For GaP (zinc blende), the share of P replaced by N required to bring the lattice parameter a to 5.10 Å, within 0.05 Å, was established by a series of optB88-vdW calculations with SIESTA 5.4.2. The available settings are restricted to 0, 25, 50, 75 and 100 %.

At 0 %, a value of 5.55 Å was obtained.

The first run sat at the edge of the available settings and exceeded the target. The search therefore moved inward to 50 %, where the result was 5.07 Å.

The search was completed after two runs, the setting 50 % giving 5.07 Å, which satisfies the target.